The aim is to find the shear strain between [100] and [010] at which In4Ni7Au (P2/m) has a mean nearest-neighbour distance of 2.555 Å, within 0.001 Å. The mean nearest-neighbour distance is calculated with PBEsol in the unnamed code. For this search, runs are limited to 0, +1.5, +3 and +4.5 %.

A first calculation at 0 % gives 2.562 Å. The first run used the outermost setting and gave a value that is too high. Only settings on one side remain, so the next run uses +3 %. It gives 2.555 Å. The value is within the tolerance. The search ends.